Choosing among crystals of space group P-6m2 that contain sulfur to match a set density

Using PBEsol in Quantum ESPRESSO, we look through 11 crystals of space group P-6m2 that contain sulfur one by one for a density of 1.54 g/cm³, within 0.30 g/cm³. Below, each candidate is listed with its known mean atomic mass.

| candidate | mean atomic mass (u) |
|---|---|
| HgPb5Se2S4 | 126.9 |
| CsLaTi2S6 | 56.0 |
| Li6CS | 10.7 |
| NaLiS2 | 23.5 |
| NaLi2CuS2 | 27.4 |
| V2SeS | 53.2 |
| TaInS2 | 90.0 |
| Ba2Au2CS | 118.8 |
| Hf2SO | 101.3 |
| Na3LiS4 | 25.5 |
| Zn2SeS | 60.4 |

Earlier results for crystals of space group P-6m2 that contain sulfur show that those with a higher mean atomic mass mostly have a higher density, which guides the choice.

1. A first calculation, for NaLi2CuS2, yields a density of 3.01 g/cm³.
2. The result is too high. Choosing a lower mean atomic mass, we take Li6CS, whose mean atomic mass is 10.7 u, and get 1.49 g/cm³.

That matches the target of 1.54 g/cm³, and the search stops after two runs.